Sought here is the strain along [1-100] under uniaxial stress that gives WMoTeSe3 (P3m1) a density of 8.782 g/cm³ within 0.006 g/cm³. The values come from LDA in GPAW. Runs are possible only at -2.25, -1.5, -0.75 and 0 %.

A first calculation at 0 % returns 8.742 g/cm³. Next is -1.5 %, chosen because stretching a crystal usually lowers its density and the value so far is too low. It gives 8.821 g/cm³. From the last two results, a straight line suggests roughly -0.76 %. The nearest choice is -0.75 %, which gives 8.780 g/cm³. The target of 8.782 g/cm³ is met within the tolerance, and the search is complete after three runs.

Below, the runs appear in the sequence in which they were carried out.

| strain (%) | density (g/cm³) |
|---|---|
| 0 | 8.742 |
| -1.5 | 8.821 |
| -0.75 | 8.780 |